Strain along [001] under uniaxial stress required for a given volume per atom of Cd3Te2Se (Cm)

Question: at which strain along [001] under uniaxial stress does the volume per atom of Cd3Te2Se (Cm) reach 31.61 Å³, within 0.01 Å³? Calculations with bond-order in LAMMPS are used to answer it. Runs are possible only at the following settings: -1, -0.5, 0, +0.5 and +1 %.

At 0 %, the first calculation yields 31.71 Å³. So far the result is too high. It is known that stretching a crystal usually gives it more volume. The next setting is therefore -1 %, and it yields 31.61 Å³. With this result inside the tolerance of the target, the search is complete.